Selecting from crystals that contain magnesium by minimum direct gap

We seek, among 11 crystals that contain magnesium, one with a minimum direct gap of 0.87 eV (tolerance 0.10 eV). Candidates are calculated one by one with PBE+D3 in CP2K. The geometries used here come from relaxations with PBE. The mean atomic mass, already known for each candidate, is listed below.

| candidate | mean atomic mass (u) |
|---|---|
| Mg3Zn2O5 (Immm) | 28.4 |
| MgAl4SnO8 (F-43m) | 27.1 |
| MgZn2SnO4 (P-42m) | 42.2 |
| MgZnO2 (Pmn2_1) | 30.4 |
| Mg2Zn5Te6S (R3m) | 83.8 |
| MgZnAl4O8 (F-43m) | 23.3 |
| Mg5SeS4 (R3m) | 32.9 |
| MgS (P6_3mc) | 28.2 |
| Li2MgSi2O6 (R-3) | 17.3 |
| MgSnO2 (P4/nmm) | 43.8 |
| MgZn2HgS4 (P3m1) | 60.5 |

Among crystals that contain magnesium, a higher mean atomic mass has mostly gone with a smaller minimum direct gap in earlier results, and we use this to choose.

The first candidate is MgS. Its minimum direct gap comes out at 3.23 eV. Too high, so MgZn2HgS4 is tried next, with its higher mean atomic mass of 60.5 u. Result: 0.91 eV. That matches the target within the tolerance, and the search is complete after two runs.